Finding the strain along [100] under uniaxial stress that gives In2PN (Pmc2_1) a chosen transverse strain

We seek the strain along [100] under uniaxial stress at which In2PN (Pmc2_1) has a transverse strain of -0.47 %, to within 0.06 %, and we use SevenNet-l3i5+D3(BJ) in SevenNet 0.13.0 to find it. Our calculations admit no settings other than -2, -1, +1 and +2 %.

We start the search at -1 %, which gives 0.31 %.

So far the value is too high. Given that a crystal that is stretched in one direction usually shrinks across it, the search turns to +2 %, where the calculation yields -0.64 %.

From a linear estimate through the last two points, the target lies at about +1.5 %. At +1 %, the closest available setting, the calculation gives -0.32 %.

The target -0.47 % falls between the results for +1 % and +2 %, which neighbour each other among the settings. Since neither result lies within the tolerance, the search ends with +1 % as the closest setting, at -0.32 %. A straight line between the two results reaches the target near +1.5 %.